GaInSbN (R3m): setting the density by biaxial strain in the (0001) plane

The aim is to find the biaxial strain in the (0001) plane at which the density of GaInSbN (R3m) reaches 5.76 g/cm³, to within 0.01 g/cm³. Calculations with PBE in GPAW 26.7.0 are used for this. Calculations are restricted to -1, 0, +1 and +2 %, with no values in between.

First run: 5.93 g/cm³ at 0 %.

Current value: too high. As stretching a crystal usually lowers its density, the search turns to +1 %, which returns 5.85 g/cm³.

A linear estimate from the last two runs puts the target near +2.1 %. The closest setting available, +2 %, gives 5.76 g/cm³.

This is within the tolerance, so the search ends.